## Finding the biaxial strain in the (001) plane that gives TaNbAl2N4O2 (P1) the wanted minimum direct gap

The question here is which biaxial strain in the (001) plane gives TaNbAl2N4O2 (P1) a minimum direct gap of 2.99 eV, within 0.01 eV, and we settled it with PBE calculations in CP2K. Calculations are available only at -2, -1, 0, +1 and +2 %, so the answer is limited to these settings.

The first run, at +2 %, gives 2.87 eV. With the first run at an extreme setting giving too low a value, there was only one way to go, and 0 % was run next, giving 2.95 eV.

The last two runs, joined by a straight line, suggest roughly -1.0 %, and the nearest setting we could use, -1 %, yields 2.99 eV. This lies within the tolerance around the target of 2.99 eV, so the search ends after three runs.